We look for the biaxial strain in the (001) plane that gives MgZnS2 (P-4m2) a mean nearest-neighbour distance of 2.341 Å, within 0.001 Å, using LDA calculations in GPAW. The available runs cover -0.75, 0, +0.75 and +1.5 % and nothing in between.

The first run, at 0 %, gives 2.332 Å. It is known that stretching a crystal usually moves its atoms apart. With the current value too low, the search moves to +1.5 % and obtains 2.341 Å. This result falls inside the tolerance, and the search stops here.